Which of these 10 crystals of space group Pmmm that contain selenium has a lattice parameter a of 3.700 Å, within 0.020 Å? We find out by calculating lattice parameter a for one candidate after another with PBEsol in VASP.

What we do know up front is the mean atomic mass of every candidate:

```
candidate    mean atomic mass (u)
Pb4TeSeS2                  137.44
ZrHfSiSnSe8                 87.36
Mg3PtTe2Se2                 85.14
Ge4TeSeS2                   70.15
Zr2SiGeSe8                  76.24
Sn4TeSeS2                   93.19
SnPb3Te2Se2                144.18
CdHg2SnSe4                 118.52
Hg4TeSeS2                  134.13
Ti2NbVSe8                   72.61
```

So to pick the next candidate, we lean on what earlier results show for crystals of space group Pmmm that contain selenium: those with a higher mean atomic mass mostly have a larger lattice parameter a. Starting with SnPb3Te2Se2, the result is 4.423 Å. Since the result is above the target, we pick Zr2SiGeSe8 with its lower mean atomic mass of 76.24 u. That gives 3.689 Å. That matches the target of 3.700 Å within the tolerance, so this crystal is the one we wanted.